Below, 13 crystals that contain strontium are examined one at a time until one has a formation energy within 0.080 eV/atom of -2.796 eV/atom. Each formation energy is calculated with PBE in VASP.

The table below lists the mean nearest-neighbour distance of each candidate, taken from earlier calculations.

| candidate | structure | mean nearest-neighbour distance (Å) |
|---|---|---|
| Ba3SrCl4O2 | Cm | 2.7118 |
| Sr2SnPbO6 | P4/mmm | 2.2440 |
| Ba3Sr3Sn2S2 | P-4m2 | 3.1379 |
| BaSrTi2O6 | Imm2 | 2.0612 |
| SrMgTi2O6 | I4mm | 1.9432 |
| BaSr2Ta3O9 | Cmmm | 2.2027 |
| BaSrMn2O6 | P-6m2 | 2.0980 |
| BaSrHfTiO6 | Amm2 | 2.1139 |
| SrZr2PbO6 | I4mm | 2.1648 |
| SrTi2PbO6 | Amm2 | 1.9944 |
| SrNi4PbO6 | Cmmm | 2.0030 |
| BaSr7Zn4S12 | Pm | 2.5812 |
| Sr2LaTaP4 | C2/m | 2.7457 |

The choice is guided by what earlier results show for crystals that contain strontium: where the mean nearest-neighbour distance is larger, the formation energy is mostly higher as well.

For the first candidate, SrMgTi2O6, the formation energy comes out as -2.965 eV/atom. The value lies below the target. The next candidate, SrTi2PbO6, has a larger mean nearest-neighbour distance of 1.9944 Å and yields -2.751 eV/atom. This is the crystal we were looking for, and the search ends here.